**A search of crystals that contain iron for a target density**

In this example we ask which of 11 crystals that contain iron has a density of 9.366 g/cm³, within 0.100 g/cm³. The density is calculated for one candidate at a time, using PBE in VASP.

The following table lists the known mean atomic mass of each crystal.

```
candidate,structure,mean atomic mass (u)
FePbCO2,P4/mmm,61.41
Fe3TeO6,R3,39.11
Fe6CoNi,P4/mmm,56.59
Zr6FeTe2,P-62m,95.38
ZnFe2Se4,spinel,70.42
FePd,R-3m,81.13
MnFe3Co2,P4/mmm,56.72
ZnFeNiSn,P4mm,74.66
FeNi2O3,P-3m1,36.87
YHfFe2Co2,Imm2,82.83
Fe2Ni,I4/mmm,56.79
```

For crystals that contain iron, earlier results suggest a simple rule: where the mean atomic mass is higher, the density is mostly higher as well. We let this rule guide the search. We begin with ZnFeNiSn. Its density comes out as 8.537 g/cm³. This is too low, so we next choose a crystal with a higher mean atomic mass: YHfFe2Co2, whose mean atomic mass is 82.83 u. It gives 9.308 g/cm³. Since the value lies within the tolerance, this is the crystal we set out to find. In total the search required two runs.